**Screening crystals with the fcc structure for a given Debye temperature**

Which of 13 crystals with the fcc structure has a Debye temperature of 405.3 K, within 20.0 K? We calculate the Debye temperature for one candidate at a time with PBEsol in GPAW. From earlier calculations, we have the following values of volume per atom for the candidates.

```
candidate  volume per atom (Å³)
Ru                         13.4
Au                         17.2
Fe                         10.1
Ca                         40.7
Ag                         16.6
Re                         14.6
Hf                         21.7
Cu                         11.4
Mg                         22.6
Ir                         14.0
Ni                         10.4
Mn                         10.4
Rh                         13.6
```

Looking at earlier results for crystals with the fcc structure, a larger volume per atom usually comes with a lower Debye temperature. The search makes use of this.

The search opens with Ru, and its Debye temperature is 562.4 K. Since the result is above the target, the next candidate should have a larger volume per atom. We pick Hf (21.7 Å³), which gives 222.7 K. A linear estimate through the two most recent results gives a volume per atom of about 17.2 Å³. Of the candidates still available, Au lies nearest at 17.2 Å³, and its result is 152.1 K. The outcome for Au runs against the rule of thumb, so the volume per atom cannot be all that matters. We proceed with the remaining candidates. With the result below the target, we try Rh, whose volume per atom of 13.6 Å³ is smaller. Its result is 514.5 K. A straight line through the last two results puts the target at a volume per atom of about 14.7 Å³. Of the remaining candidates, Re (14.6 Å³) comes closest, and it gives 412.1 K. This crystal fits the target of 405.3 K, which ends the search.